Calculations with LDA in VASP are used to determine the strain along [1-100] under uniaxial stress at which the minimum direct gap of ZnSnO3 (R3c) equals 1.323 eV, within 0.009 eV. Only a limited set of settings is available for the calculations, namely 0, +1.5, +3 and +4.5 %.

A first run is made at 0 %, and a value of 1.379 eV is obtained. The value from the first run, made at a limiting setting, is too high. The search is thus confined to one side, and +3 % is tried next, giving 1.261 eV.

A straight line through the last two runs reaches the target at about +1.4 %. The nearest available setting is +1.5 %, which gives 1.322 eV. This value is accepted, as it lies within the tolerance of the target.